Tuning the lattice parameter c of Ti4AlRu5 (P4/mmm) by share of Ti replaced by Hf

I searched for the share of Ti replaced by Hf that gave Ti4AlRu5 (P4/mmm) a lattice parameter c of 15.22 Å within 0.01 Å, calculating each setting with PET-MAD-S 1.6 in UPET. I was limited to runs at 0, 5, 12.5 and 25 %, so no intermediate settings were tried.

My first run was at 12.5 %. It gave 15.30 Å. Too high, and one point was not enough to know the direction. A second run at 0 % gave 15.22 Å. With that run inside the tolerance, the search was complete after two runs.